The question is at which share of S replaced by Se the maximum zone-centre vibration frequency of Mg2GaAgS4 (Pmn2_1) reaches 353.28 cm⁻¹, within 3.00 cm⁻¹. I approached it with PET-MAD-S 1.6 calculations in UPET. It should be said that the calculations are restricted to 37.5, 50, 87.5 and 100 %.

At 87.5 %, the calculation gives 340.81 cm⁻¹. This falls short of the target. To find out which direction raises it, a second run at 37.5 % was made, giving 361.53 cm⁻¹. A straight line through the last two runs reaches the target at about 57 %. The nearest available setting is 50 %, which gave 351.95 cm⁻¹. The result is within the tolerance, which ends the search after three runs.